The aim is the biaxial strain in the (001) plane at which Zn2Si (antifluorite) has an in-plane stress of -1.005 GPa (tolerance 0.200 GPa). Runs were done with LDA in the unnamed plane-wave code. There are no runs outside -2, -1, +1 and +2 %, so intermediate settings cannot be checked.

The initial calculation at -2 % gives -1.894 GPa. Current result: too low. More stretching needs more tensile stress, so the correction points one way, and +1 % is the next run. It gives 0.976 GPa. From a linear estimate the target lies at about -1.1 %, so next is -1 %, the closest available. It gives -0.875 GPa. That is close enough to -1.005 GPa to be within the tolerance, so no further runs are needed.

The full list of runs, in order of execution:

```
strain (%)  in-plane stress (GPa)
-2                         -1.894
1                           0.976
-1                         -0.875
```